Calculations with PBE in VASP 6.6.1 were used to find the biaxial strain in the (0001) plane that brings the volume per atom of GaInP2 (R3m) to 22.93 Å³ within 0.07 Å³. The computed settings are restricted to -2, -1, 0, +1 and +2 %.

At 0 %, the first calculation yields 23.62 Å³. The value obtained so far is too high, and stretching a crystal usually gives it more volume. The search therefore moved to −2 %, where the result is 22.92 Å³. The deviation from the target of 22.93 Å³ is within the tolerance, and the search ends after two runs. The setting that would give exactly 22.93 Å³, interpolated between the runs, is about −1.97 %.